We have 10 crystals that contain tin and want the one with a Debye temperature of 133 K, allowing 3 K. The Debye temperature is calculated with PBEsol in VASP 6.6.1 for one candidate at a time. For each candidate, the mean nearest-neighbour distance is known from earlier calculations, as shown in the table.

| candidate | structure | mean nearest-neighbour distance (Å) |
|---|---|---|
| CaSnTe2 | P4/mmm | 3.1497 |
| LiInSn | half-Heusler | 2.8928 |
| Mg2SnTe3 | Immm | 2.9761 |
| KInSn | half-Heusler | 3.1618 |
| Ge2SnPb | P-4m2 | 2.6784 |
| Ag3Pd3Sn2 | Pmm2 | 2.8393 |
| CsSnI2Br | P4/mmm | 3.2320 |
| GeSnTeSe | R3m | 2.8522 |
| CsSnICl2 | P4/mmm | 3.0646 |
| CsSnAs | P6_3mc | 2.9942 |

For crystals that contain tin, a larger mean nearest-neighbour distance mostly goes with a lower Debye temperature, according to earlier results. This helps us decide which candidate to try. First we calculate Ge2SnPb and obtain 202 K. Since we are above the target, we move to a larger mean nearest-neighbour distance and try CsSnAs, with a mean nearest-neighbour distance of 2.9942 Å. This gives 178 K. The value is too high, so we choose KInSn, which has a larger mean nearest-neighbour distance of 3.1618 Å. The calculation gives 184 K. With KInSn, the result moved the wrong way. The rule of thumb does not always hold, so other things besides the mean nearest-neighbour distance matter. The search continues. We need a lower result, which points to a larger mean nearest-neighbour distance. CsSnI2Br, with 3.2320 Å, gives 132 K. That is close enough to the target of 133 K, so the search ends with this crystal after four runs.